For Zn2GeSnO6 (R3), the biaxial strain in the (0001) plane that gives a volume per atom of 10.984 Å³, within 0.020 Å³, is sought with PBE calculations in the unnamed plane-wave code. The search is limited to runs at -1.5, -0.75, 0, +0.75 and +1.5 %.

At -1.5 %, the result is 10.615 Å³. Because stretching a crystal usually gives it more volume, a value that is too low points to 0 %. That setting gives 10.802 Å³. A straight line through the last two runs reaches the target at about +1.46 %. The nearest available setting, +1.5 %, gives 10.994 Å³. The result lies within tolerance, and the search is complete after three runs.

The table below lists each run in the order it was made.

```
strain (%)	volume per atom (Å³)
-1.5	10.615
0	10.802
1.5	10.994
```